**Looking through films with (11-20) faces for a crystal with a given ionisation energy**

This search asks which of 12 films with (11-20) faces reaches an ionisation energy of 4.920 eV, within 0.080 eV. The ionisation energy is computed for a single candidate at each step, with r2SCAN in the unnamed plane-wave code. Structural relaxation was done in a separate step with PBEsol, ahead of these calculations. Earlier work has given us the band gap for all candidates, shown in the following table.

```
candidate,crystal structure,film,band gap (eV)
Si9C(11-20),R3m,3.7 Å,0.77
SiGe2Pb(11-20),P3m1,8.3 Å,0.35
ScInO3(11-20),R3c,5.4 Å,2.66
Cd2H2BrClO2(11-20),P3m1,9.2 Å,3.25
YAlO3(11-20),R-3c,5.3 Å,4.66
In2AgAuO4(11-20),P-6m2,6.6 Å,0.16
SiGeSn2(11-20),R3m,"6.4 Å, H-capped",1.33
Ga5AsP4(11-20),R3m,7.8 Å,1.40
In2SbAs(11-20),R3m,6.7 Å,0.46
MgSnAs2(11-20),R3m,8.6 Å,0.84
GaInAs2(11-20),R3m,10.4 Å,1.05
SiGe2C(11-20),P3m1,8.8 Å,0.15
```

We let earlier results for films with (11-20) faces guide the choice. In those, the ones with a larger band gap mostly have a higher ionisation energy.

1. For SiGe2Pb(11-20), the first candidate, we obtain 4.798 eV.
2. That is too low, so the next candidate should have a larger band gap: In2SbAs(11-20), with 0.46 eV. It gives 4.921 eV.

This is close enough, so the search ends with this crystal after two runs.